The search concerns MoSeS (P6_3mc) and asks which number of layers brings its band gap to 0.779 eV, within 0.080 eV. The answer is obtained from LDA calculations in GPAW 26.7.0. All calculations used structures that had previously been relaxed with r2SCAN+D3(BJ). Calculations are available only at 1, 2, 3 and 4 layers.

The first run, at 4 layers, gives 0.000 eV.

A value that is too low at the very edge of the range leaves only one direction open. Accordingly, 2 layers is tried next, with a result of 0.769 eV. The value is thus close enough to the target of 0.779 eV, and the search concludes.